Using PBEsol in the unnamed code, we calculate the longitudinal speed of sound of 9 crystals of space group R32, one at a time, until we find one at 7.0 km/s within 0.2 km/s. Here are the values of volume per atom for the candidates, known from earlier calculations.

| candidate | volume per atom (Å³) |
|---|---|
| Ta3Al2W3 | 16.1 |
| GaInS3 | 19.9 |
| BaSr2Pt3Sb3 | 27.1 |
| VMo2N3 | 9.4 |
| Ba2SrPt3Sb3 | 28.0 |
| Al5Mo | 15.2 |
| ScInO3 | 12.2 |
| GaInSe3 | 23.3 |
| GaInO3 | 11.2 |

Earlier results for crystals of space group R32 show that those with a larger volume per atom mostly have a lower longitudinal speed of sound. We use this to guide the choice among the candidates.

The first candidate is GaInS3, and its longitudinal speed of sound comes out at 5.1 km/s. That is too low, so next we take a crystal with a smaller volume per atom: ScInO3, whose volume per atom is 12.2 Å³. It gives 6.9 km/s. That makes this crystal the one we wanted, and the search is done.